# Biaxial strain in the (100) plane as a control on the strain normal to the plane of GaInAsP (Pmm2)

Which biaxial strain in the (100) plane gives GaInAsP (Pmm2) a strain normal to the plane of -0.63 %, within 0.06 %? We answer this with PET-MAD-S 1.6+D3(BJ) calculations in UPET. We treat the settings as a discrete list: -1, -0.5, +0.5 and +1 %. A run at any value outside this list is not possible.

At -1 %, our first run yields 0.69 %. The last value is too high, and a crystal that is stretched in a plane usually gets thinner across it. So we step to +0.5 %, where the calculation returns -0.29 %.

We fit a straight line to the last two runs and read off about +1.02 %. The run at +1 %, nearest to that, gives -0.60 %. That value lies close enough to the target, -0.63 %, and we stop after three runs.